The question addressed here is which biaxial strain in the (001) plane brings the density of SnSiO4 (Cmmm) to 5.946 g/cm³, to within 0.010 g/cm³, and it is answered by a series of PBE calculations with the unnamed plane-wave code. Runs are available at -3, -2, -1 and 0 % and at no other setting.

We begin at 0 %, where the calculation yields 5.719 g/cm³. As the current result is too low and stretching a crystal usually lowers its density, the search continues on the side this indicates, with -2 %. That run gives 5.871 g/cm³. From a straight line through the last two points, the target should lie at about -3.0 %. The closest setting that can be used is -3 %, which yields 5.945 g/cm³. Since this falls inside the tolerance, the search ends, after three runs in total.